The density of states at the Fermi level of crystals of space group C2/m and the choice of a candidate

This search covers 8 crystals of space group C2/m. The target is a density of states at the Fermi level of 0.21 states/eV per atom, within 0.01 states/eV per atom, calculated with PBE+D3(BJ) in VASP 6.6.1 for one candidate at a time. For all candidates the mean atomic mass is known in advance, as listed here.

| candidate | mean atomic mass (u) |
|---|---|
| NbTe2 | 116.04 |
| Bi7Br3 | 170.26 |
| TiSeS | 52.97 |
| PtSnTe4 | 137.36 |
| PtSnSe4 | 104.95 |
| Ta2PdSe6 | 104.68 |
| HfTeSe | 128.35 |
| In2Te3 | 122.49 |

For crystals of space group C2/m, previous results indicate that the density of states at the Fermi level is mostly higher where the mean atomic mass is higher. Candidates are chosen accordingly. Starting with NbTe2, the result is 0.43 states/eV per atom. The value lies above the target. The next candidate has a lower mean atomic mass: TiSeS, at 52.97 u, which gives 0.21 states/eV per atom. This crystal fulfils the requirement. No further candidates are examined.